The goal is to find the share of Ir replaced by Co that gives Ir (fcc) a volume per atom of 13.13 Å³, within 0.20 Å³. Calculations with PBEsol in GPAW are used for this. The set of possible settings is 0, 25, 50, 75 and 100 %, and no others can be run.

A first run is made at 75 %. It gives 11.25 Å³.

The first result is too low. It is not yet clear which way to go. To find out, a run at 50 % follows. It gives 12.19 Å³.

The last two runs define a straight line. This line reaches the target at roughly 25 %. The run at the nearest setting, 25 %, gives 13.15 Å³.

This is within the tolerance. The search is complete.